## A screen of crystals of space group Pm for a chosen formation energy

Which of 16 crystals of space group Pm has a formation energy of -0.4384 eV/atom, within 0.0800 eV/atom? We calculate the formation energy one candidate at a time with MACE-MPA-0+D3(BJ) in MACE 0.3.16.

For each candidate, the volume per atom is known from earlier calculations and appears below.

```
candidate      volume per atom (Å³)
In3SbAs2                      30.63
Cd2Hg6Te6SeS                  33.17
GaIn5As6                      27.78
Hf2SiSnO8                     11.30
Al2GaBSb4                     25.99
Zn2CdHgSeS3                   23.20
Ti3Si3N8                      11.73
Al3Ga5In2N10                   9.73
Si5GeN8                       10.73
CsRb3As4O8                    20.38
Al2Ga5InSb2P6                 22.61
Y2AlGaIn2N6                   11.94
Nb2SbAsO8                     15.53
GaIn3As4                      27.33
In4Te2SeS                     32.29
AlGaIn2Sb3As                  30.04
```

In earlier results for crystals of space group Pm, volume per atom and formation energy mostly rise together: a larger volume per atom tends to mean a higher formation energy. First up is Hf2SiSnO8. Its formation energy is -2.9835 eV/atom. We need to go up, so we try a larger volume per atom: In4Te2SeS at 32.29 Å³, which gives -0.3924 eV/atom. With this result within the tolerance, we have found our crystal after two runs in total.